# The band gap of crystals that contain phosphorus and the search for a target value

We search 10 crystals that contain phosphorus for a band gap of 1.49 eV, within 0.20 eV, and calculate the band gap for one candidate at a time with PBE0@PBE in GPAW 26.7.0. The calculations use crystal structures that we relax beforehand with r2SCAN.

The following table gives the mean atomic mass for each candidate, which is known before the search.

```
candidate            mean atomic mass (u)
AlIn2P3 (Imm2)                         58
GaPO4 (Pnma)                           27
In2AsP (Pmc2_1)                        84
AlIn3As2P2 (Amm2)                      73
GaInP2 (P-4m2)                         62
Al2Ga2SbAs2P (Aem2)                    62
AlGaInP3 (Cm)                          51
Ga2BP3 (Imm2)                          41
Mg2SiGeP4 (I-4)                        34
KPO3 (R3m)                             24
```

For crystals that contain phosphorus, earlier results link a higher mean atomic mass to a smaller band gap in most cases, and this guides the choice.

Our first calculation treats Mg2SiGeP4 and gives a band gap of 2.72 eV. Because the result is too high, we move to a higher mean atomic mass and choose AlGaInP3 (51 u). Its result is 2.86 eV. For AlGaInP3, the result departs from the target, which the rule of thumb does not predict. Other factors besides the mean atomic mass play a role, so we continue. With the result above the target, we turn to a higher mean atomic mass. The candidate GaInP2 has a mean atomic mass of 62 u and gives 2.31 eV. We fit a straight line to the last two results and obtain a mean atomic mass of about 78 u for the target. The closest remaining candidate, AlIn3As2P2 with 73 u, gives 1.92 eV. This is above the target, so we pick a crystal with a higher mean atomic mass next: In2AsP, with a mean atomic mass of 84 u. It gives 1.39 eV. The search stops here, after five runs, because this crystal meets the target closely enough.